### Search among films with (010) faces that contain selenium for a target ionisation energy

This section describes a search among 10 films with (010) faces that contain selenium for an ionisation energy of 4.91 eV, with a tolerance of 0.05 eV. Calculations are performed with PBEsol in GPAW 26.7.0, one candidate at a time. Values of mean nearest-neighbour distance from earlier calculations are given for each candidate in the following table.

| candidate | crystal structure | film | mean nearest-neighbour distance (Å) |
|---|---|---|---|
| Ge2SnSe3(010) | Cm | 8.0 Å | 2.612 |
| ZnCd3Se2S2(010) | Cm | 6.2 Å | 2.421 |
| ZnCd2SeS2(010) | Imm2 | 12.1 Å | 2.392 |
| GaAgTeSe(010) | Cc | 4.3 Å | 2.492 |
| Sn3Te2Se(010) | C2/m | 13.1 Å | 2.885 |
| Zn2SeS(010) | Cm | 7.8 Å | 2.306 |
| Cd5Te4Se(010) | R3m | 4.5 Å | 2.683 |
| Ca2Ge2Te3Se3(010) | Cm | 7.2 Å | 2.654 |
| Hg6Te5Se(010) | Cm | 6.8 Å | 2.728 |
| CuAgSnSe3(010) | Cm | 4.1 Å | 2.398 |

The choice of candidates is guided by earlier results for films with (010) faces that contain selenium, in which a larger mean nearest-neighbour distance mostly goes with a lower ionisation energy.

For ZnCd2SeS2(010), the first candidate, the calculated ionisation energy is 5.72 eV.

A larger mean nearest-neighbour distance is sought in the next candidate because the last result lies above the target. This leads to Ca2Ge2Te3Se3(010), with 2.654 Å, which gives 4.89 eV.

With this result inside the tolerance, the crystal is identified as the one sought, after two runs.